Adjusting pressure to reach a set band gap for W3MoS8 (P-6m2)

Task: find the pressure at which the band gap of W3MoS8 (P-6m2) reaches 0.87 eV, within 0.02 eV. Calculations use HSE06@PBE in GPAW. The crystal structures were relaxed with PBE+D3(BJ) beforehand. The available settings are limited to 0, 2, 4 and 8 GPa, and no runs are possible in between.

At 0 GPa, the first calculation yields 1.30 eV.

With 2 GPa, the next run gives 1.16 eV. This follows from the first run, which used the outermost setting and returned a value that was too high, so only one side of the range was left to search.

Fitting a straight line to the last two results puts the target near 6.1 GPa. A run at 8 GPa, the nearest available setting, yields 0.87 eV.

That meets the target of 0.87 eV within the set tolerance, so no further runs are needed.